Choice of the pressure for a given minimum direct gap of YAlO3 (cubic perovskite)

This section finds the pressure that gives YAlO3 (cubic perovskite) a minimum direct gap of 5.372 eV. The tolerance is 0.007 eV. G0W0@PBE calculations in ABINIT are used. Before these calculations, all structures had been relaxed with PBEsol. The choice of setting is limited to 0, 5, 10, 15 and 20 GPa.

First run: 0 GPa, giving 5.324 eV. The starting setting was at the edge of the range, and its value is too low. So the search can only move one way. Next is 5 GPa, with a result of 5.368 eV. This lies within the tolerance. The search stops here, after two runs.